Finding a crystal with the right effective hole mass among crystals that contain lithium

Among 12 crystals that contain lithium, which one has an effective hole mass of 1.27 mₑ, within 0.06 mₑ? We calculate the effective hole mass one candidate at a time with PBE in GPAW. From earlier calculations we already know the band gap of each candidate, which is listed here:

| candidate | band gap (eV) |
|---|---|
| Li2Zn2AsP (R3m) | 0.925 |
| Li2AlBS4 (I-4) | 3.139 |
| Li3PSe2S2 (P-42m) | 1.883 |
| Li2GeSeS2 (Cc) | 1.915 |
| Li3PSeS3 (Aem2) | 2.395 |
| Li3As (P6_3/mmc) | 0.653 |
| Na3Li3Sb2 (P3m1) | 0.927 |
| LiTeH (Pmc2_1) | 2.214 |
| Ba2NaLiPd2H6 (P-3m1) | 1.294 |
| LiMgP (P4/nmm) | 1.537 |
| Li2CdSnS4 (Pmn2_1) | 1.925 |
| KLiBr2 (P4/mmm) | 2.998 |

Earlier results for crystals that contain lithium show that a larger band gap mostly goes with a larger effective hole mass, and we use that to pick the next candidate.

First up is Na3Li3Sb2, which gives 0.33 mₑ.

The value is too low. The next choice is therefore Li2CdSnS4, which has a larger band gap of 1.925 eV, and its result is 0.80 mₑ.

Following a straight line through the last two results lands at a band gap near 2.923 eV. KLiBr2, at 2.998 eV, is the nearest remaining match, and it gives 2.51 mₑ.

A straight line through the last two results puts the target at a band gap of about 2.220 eV. Among the candidates left, LiTeH comes nearest with 2.214 eV, and it gives 0.62 mₑ.

The linear estimate from the last two results is a band gap of about 2.484 eV. Of those left, Li3PSeS3 is nearest, with 2.395 eV, and it comes out at 1.24 mₑ.

So this is the crystal we were looking for.